# Maximum zone-centre phonon frequency without LO shift of Si3Ge5 (P3m1) as a function of pressure

For Si3Ge5 (P3m1), the pressure is varied until the maximum zone-centre phonon frequency without LO shift lies within 2.00 cm⁻¹ of 544.91 cm⁻¹. The maximum zone-centre phonon frequency without LO shift at each setting is calculated with Tersoff in LAMMPS 22 Jul 2025. Runs are available only at 0, 2, 4 and 6 GPa.

The first run, at 0 GPa, gives 501.25 cm⁻¹. A run at one limit of the range gave a value that is too low. The search can only move inward from there. Next comes 4 GPa, with a result of 529.41 cm⁻¹. From the last two runs, a straight line places the target at roughly 6.2 GPa, so the nearest available setting, 6 GPa, is run next and gives 543.87 cm⁻¹. The search is complete after three runs, since this value is within the tolerance.